## Memo: biaxial strain in the (001) plane needed to reach a target mean nearest-neighbour distance for Ta2O5 (Pmmn)

Target: a mean nearest-neighbour distance of 1.9527 Å for Ta2O5 (Pmmn), within 0.0040 Å. The setting varied is biaxial strain in the (001) plane, and the mean nearest-neighbour distance is calculated with PBEsol using VASP. Only the following settings can be checked: -2.4, -1.2, 0, +1.2 and +2.4 %.

At 0 %, the starting point, the result is 1.9310 Å.

At this stage the value is too low. Given that stretching a crystal usually moves its atoms apart, +2.4 % is the setting to try. It returns 1.9618 Å.

Drawing a straight line through the last two results puts the target near +1.7 %. At +1.2 %, the nearest setting available, the result is 1.9509 Å.

The result meets the target (1.9527 Å) within tolerance. Search complete.